# Matching the effective electron mass of BN (P6_3/mmc) to a goal through the biaxial strain in the (0001) plane

The question here is at which biaxial strain in the (0001) plane the effective electron mass of BN (P6_3/mmc) reaches 0.640 mₑ, within 0.006 mₑ. We answer it with non-SCC DFTB+LJ calculations in DFTB+ 25.1. The crystal structures had been relaxed beforehand with rev-vdW-DF2. The available settings are limited to -3, -1.5, 0, +1.5 and +3 %.

Starting at 0 %, the result is 0.574 mₑ.

That is too low, and a single run doesn't tell us which way to go, so a second run is made at +3 %. It gives 0.640 mₑ.

That is within the tolerance, so the search ends here.